Target maximum zone-centre phonon frequency without LO shift in crystals that contain scandium

Which of 13 crystals that contain scandium has a maximum zone-centre phonon frequency without LO shift of 679.64 cm⁻¹, within 20.00 cm⁻¹? The maximum zone-centre phonon frequency without LO shift is calculated with SevenNet-0 in SevenNet 0.13.0, one candidate at a time.

Earlier calculations give the mean nearest-neighbour distance of each candidate, listed below.

\begin{tabular}{lrr}
\hline
candidate & structure & mean nearest-neighbour distance (Å) \\
\hline
LuScTa2O8 & Imm2 & 2.0060 \\
ScAl2RuO6 & R3 & 1.9284 \\
LiSc2Co & Heusler & 2.7996 \\
Sc2Al3In2N7 & R3m & 2.1662 \\
ScMn2AlAs & I4mm & 2.5156 \\
La2ScAlO6 & P4/mmm & 2.0851 \\
Sc2TaNbO8 & P2 & 1.9701 \\
ScAlBi2O6 & P-6m2 & 2.0644 \\
Sc2SiGeO7 & Cm & 1.7637 \\
ScSi & Cmcm & 2.6010 \\
Mg2ScNbO6 & Pmm2 & 1.9344 \\
KScTi2O6 & Pmm2 & 1.9644 \\
Y3Sc2GaN6 & P4mm & 2.2288 \\
\hline
\end{tabular}

Among crystals that contain scandium, a larger mean nearest-neighbour distance has mostly gone with a lower maximum zone-centre phonon frequency without LO shift in earlier results, and the search uses this as a guide.

For ScAlBi2O6, the first candidate, the maximum zone-centre phonon frequency without LO shift comes out at 754.32 cm⁻¹. Above target, so the search moves to Sc2Al3In2N7, with a larger mean nearest-neighbour distance (2.1662 Å), and obtains 681.25 cm⁻¹. This is the crystal the search was looking for.